The goal is a volume per atom of 10.49 Å³ for MgSiN2 (I-42d), within 0.01 Å³. We vary the biaxial strain in the (001) plane and calculate with PBEsol in Quantum ESPRESSO. Calculations are available only at -3.6, -2.4, -1.2 and 0 %.

The search begins at -1.2 %, with a result of 10.56 Å³.

So far the value is too high. The next setting is -2.4 %, chosen because stretching a crystal usually gives it more volume. It gives 10.49 Å³. The target is reached within the tolerance. In total, two runs were made.